This search determined the biaxial strain in the (001) plane at which the mean nearest-neighbour distance of ZrHfO4 (Pc) equalled 2.0780 Å within 0.0020 Å, using r2SCAN in VASP. The runs were restricted to the following settings: -1.6, -0.8, 0, +0.8 and +1.6 %.

The first run, at 0 %, gave 2.0613 Å. The value so far was too low. Since stretching a crystal usually moves its atoms apart, the next run used +0.8 %, which gave 2.0691 Å. A straight line through the last two runs reached the target at about +1.71 %. The nearest available setting, +1.6 %, gave 2.0776 Å. The result lay within the tolerance around the target of 2.0780 Å, so no further run was made.

The runs described above are listed below in the order in which they were made.

| strain (%) | mean nearest-neighbour distance (Å) |
|---|---|
| 0 | 2.0613 |
| 0.8 | 2.0691 |
| 1.6 | 2.0776 |